### Adjusting strain along [001] under uniaxial stress to reach a chosen volume per atom in ZrWC2 (Pmm2)

Question: at which strain along [001] under uniaxial stress does the volume per atom of ZrWC2 (Pmm2) reach 11.35 Å³, within 0.01 Å³? Calculations with LDA in SIESTA are used to find out. The available settings are -3, -2, -1 and 0 %, and no others can be run.

Starting at 0 %, the calculation gives 11.48 Å³. Current value too high. As stretching a crystal usually gives it more volume, -2 % is the setting to try now. It gives 11.35 Å³. This meets the target of 11.35 Å³. Search ends.